## Finding the biaxial strain in the (100) plane that gives NaSbBr2Cl2 (Pm) a chosen band gap

The task is to find the biaxial strain in the (100) plane at which NaSbBr2Cl2 (Pm) has a band gap of 1.655 eV, within 0.010 eV. The calculations use vdW-DF-cx in VASP. The crystal structures used here were relaxed beforehand with PBE+D3(BJ). The available settings are limited to 0, +1, +2 and +3 %.

The first run, at 0 %, gives 1.780 eV. At the extreme setting of the first run, the value is too high. This leaves settings on one side only. The search moves to +2 %. It gives 1.651 eV. This lies within the tolerance. The search ends after two runs.